Screening crystals that contain oxygen for a target mean nearest-neighbour distance

We look among 9 crystals that contain oxygen for one with a mean nearest-neighbour distance of 1.530 Å, within 0.020 Å. The candidates are calculated one after the other with PET-OMat-S+D3(BJ), using UPET.

For each candidate we already know the mean atomic mass, as listed below.

```
candidate	mean atomic mass (u)
Be3B2O6 (P4_2/mnm)	13
HfSiCO6 (P1)	35
TiZnWO6 (Cm)	44
KScSn2O6 (Amm2)	42
Cs2Li2SiO4 (P-1)	41
NbVO5 (Pm)	32
TaVMo2O11 (R3m)	40
BaSrZr2O6 (P4/mmm)	50
Mg2SiO4 (Pnma)	20
```

The choice is guided by earlier results for crystals that contain oxygen, in which those with a higher mean atomic mass mostly have a larger mean nearest-neighbour distance as well.

1. Starting with BaSrZr2O6, we obtain a mean nearest-neighbour distance of 2.261 Å.
2. As the result lies above the target, the next choice is Be3B2O6, with a lower mean atomic mass of 13 u. It gives 1.544 Å.

This crystal meets the requirement, and the search is complete.